# Lattice parameter a of SiGe (zinc blende) as a function of share of Si replaced by Sn

The search described here concerns the share of Si replaced by Sn at which the lattice parameter a of SiGe (zinc blende) attains 5.8371 Å, allowing a deviation of 0.0300 Å. It relies on calculations with LDA, run in GPAW. For this purpose, computations are limited to the values 0, 25, 50, 75 and 100 %.

The starting point is 50 %, which gives 5.7726 Å. This value is too low, and a single run does not indicate in which direction to proceed. A second run is therefore made at 100 %, giving 6.0471 Å.

The target lies between the results at 50 % and 100 %. The next run is therefore made at 75 %, between these two settings, and gives 5.9088 Å. The settings 50 % and 75 % are adjacent among those available, and the target of 5.8371 Å lies between their results, yet neither result falls within the tolerance. The closer of the two is 50 %, with 5.7726 Å. Linear interpolation between the two results places the target at about 62 %.

The complete set of runs is given in the table below, in chronological order.

| share replaced (%) | a (Å) |
|---|---|
| 50 | 5.7726 |
| 100 | 6.0471 |
| 75 | 5.9088 |